For Ga3As2P (P3m1), I searched for the biaxial strain in the (0001) plane that sets its mean nearest-neighbour distance to 2.445 Å, within 0.001 Å, using PBE in VASP 6.6.1. Only the following settings could be computed: 0, +0.5, +1 and +1.5 %.

I started at +0.5 % and got 2.439 Å.

So far the value was too low. It is well established that stretching a crystal usually moves its atoms apart, so the next setting to try was +1 %, and it gave 2.445 Å. This is within the tolerance, so the search is over.